The longitudinal speed of sound of BN (zinc blende) as a function of share of N replaced by As

Calculations with PET-OMAD-S, run in UPET, were set up to find the share of N replaced by As at which the longitudinal speed of sound of BN (zinc blende) reached 9.8 km/s, give or take 0.5 km/s. Only a fixed set of settings was available for the simulations: 0, 25, 50, 75 and 100 %.

The initial run was made at 50 % and gave 8.8 km/s. Since the result fell short and a single run said nothing about the direction, 25 % was tried next. It gave 11.2 km/s. The search ended without a match. Between 25 % and 50 %, adjacent in the list of settings, the result passed through 9.8 km/s, but neither run was close enough. The nearer result belonged to 50 %, at 8.8 km/s. Drawing a straight line between the two suggested the target would be reached at roughly 40 %.